**Identifying, among crystals that contain phosphorus, a crystal with a given effective hole mass**

Among 12 crystals that contain phosphorus, a crystal with an effective hole mass of 0.255 mₑ, within 0.007 mₑ, was sought by calculating the effective hole mass of one candidate after another with r2SCAN in VASP. Before the calculations, the structures were relaxed with LDA. The candidates and their band gap, as known from earlier calculations, are set out below.

| candidate | structure | band gap (eV) |
|---|---|---|
| AlGa5AsP5 | Cm | 0.8 |
| In3As2P | Imm2 | 0.6 |
| GaIn2P3 | Cc | 1.6 |
| AlPO4 | C222_1 | 6.4 |
| In2AsP | P3m1 | 0.7 |
| Ga5AsP4 | R3m | 1.6 |
| Zn2SiGeP4 | I-4 | 1.3 |
| GaIn2P3 | Cm | 1.3 |
| In4As3P | Pc | 0.5 |
| AlGaIn2As2P2 | Pmm2 | 1.4 |
| AlGa4As3P2 | R3m | 1.5 |
| Ga2AsP | P3m1 | 1.1 |

For crystals that contain phosphorus, earlier calculations indicate that the effective hole mass is mostly larger where the band gap is larger. The search made use of this.

A calculation for In4As3P, the first candidate, yields 0.100 mₑ.

Too low a value calls for a larger band gap, so AlGa5AsP5, with 0.8 eV, follows and gives 0.254 mₑ.

Its result meets the target of 0.255 mₑ within the tolerance, which identifies it as the crystal sought.